Dependence of the volume per atom of Ga2PN (P3m1) on the pressure and choice of a working point

The question here is which pressure gives Ga2PN (P3m1) a volume per atom of 15.72 Å³, to within 0.09 Å³. Calculations with SevenNet-l3i5, run in SevenNet, are used to answer it. The possible settings for a run are limited to 0, 2.5, 5 and 10 GPa, so the answer has to be found among these values.

At 5 GPa, the starting point, the calculation gives 15.29 Å³.

Because pressure lowers the volume per atom, a result that is too low tells us which side to search next. The protocol takes 0 GPa and obtains 16.26 Å³.

A linear estimate from the last two points puts the target near 2.8 GPa, so the run is made at 2.5 GPa, the closest setting available, and gives 15.75 Å³.

That is within the tolerance, and no further run is needed.